## Biaxial strain in the (100) plane as a control on the band gap of AlIn2N3 (Cmc2_1)

We want the band gap of AlIn2N3 (Cmc2_1) at 0.924 eV, within 0.005 eV. Calculations with PBE in VASP 6.6.1 tell us which biaxial strain in the (100) plane achieves this. The answer has to come from a fixed set of settings, because runs are possible only at -2.4, -1.6, -0.8 and 0 %.

At 0 %, our first run yields 0.880 eV.

Our first choice is the setting at one end of the range, and the result is too low. Only one side is left to search. We continue with -0.8 %, which gives 0.924 eV. We are now within the tolerance, so no further run is needed. The search takes two runs in total.